Sought: the pressure at which the mean nearest-neighbour distance of CoNi4Si10 (I4/m) reaches 2.2742 Å, within 0.0020 Å. This is answered by calculations with PBEsol in GPAW. Runs are restricted to the settings 0, 2.5, 5 and 10 GPa.

First, 0 GPa is tried, giving 2.3149 Å. So far the result is too high. It is known that pressure usually brings the atoms closer together. The next setting was therefore 5 GPa, which gave 2.2933 Å. A straight line through the last two runs reaches the target at about 9.4 GPa. The nearest available setting, 10 GPa, gives 2.2744 Å. With this, the target of 2.2742 Å is matched within the tolerance. The search ends here.